## Finding the thickness of a film with (010) faces at which RuAs2 (Pnnm) reaches a set mean nearest-neighbour distance

For RuAs2 (Pnnm) I look for the thickness of a film with (010) faces that brings the mean nearest-neighbour distance to 2.4038 Å, give or take 0.0020 Å, using PBEsol in the unnamed plane-wave code. My calculations are restricted to 6.2, 9.3, 12.3 and 15.4 Å, so the answer has to come from those runs.

I start at 6.2 Å, which gives 2.3776 Å.

The first run already sat at an end of the available settings and gave a value that is too low. Only one direction is left to try. I took 12.3 Å, which gives 2.4029 Å. That is inside the tolerance, and I need no further runs.